The aim here is to find the biaxial strain in the (0001) plane at which Cd4Hg2Te5Se (P3m1) attains a volume per atom of 33.237 Å³, to within 0.100 Å³. The volume per atom is computed with Stillinger-Weber in LAMMPS. It should be kept in mind that the calculations were restricted to -2.4, -1.2, 0, +1.2 and +2.4 %.

At 0 %, the initial run returns 32.812 Å³. The current value is too low, and the physics offers a clear guide here: stretching a crystal usually gives it more volume. Following this, the search turns to +2.4 %, where the value is 33.764 Å³. A linear estimate from the last two results places the target near +1.1 %. We therefore run at +1.2 %, the closest available setting, and obtain 33.290 Å³. That result is close enough to the target, so no further runs are needed. In total the search took three runs.